**Locating a wanted density among crystals of space group R3m**

The task is to find, among 12 crystals of space group R3m, a crystal whose density lies within 0.09 g/cm³ of 6.99 g/cm³. Candidates are calculated one after the other with PBE+D3(BJ) in Quantum ESPRESSO.

The table below gives the known mean atomic mass of each candidate.

```
candidate      mean atomic mass (u)
Al2TeSe2                       67.9
AlGaTl2Te2Se2                 114.8
In2TeSe                       109.1
Cd2BiCl                       117.3
Sb3AsTe4Se2                   110.9
BiSb3S6                        76.7
Hg2PBr                        128.0
InTe                          121.2
HgPbTe2                       165.7
Ga4Se3S                        68.5
BiSb3Te6                      134.0
CuI                            95.2
```

In earlier results for crystals of space group R3m, a higher density is mostly found together with a higher mean atomic mass. This helps in picking the next candidate. Ga4Se3S is calculated first. Its density is 4.83 g/cm³. The result lies below the target. The next candidate therefore has a higher mean atomic mass: BiSb3Te6, at 134.0 u, which gives 6.97 g/cm³. This is the crystal sought, since its result meets the target of 6.99 g/cm³.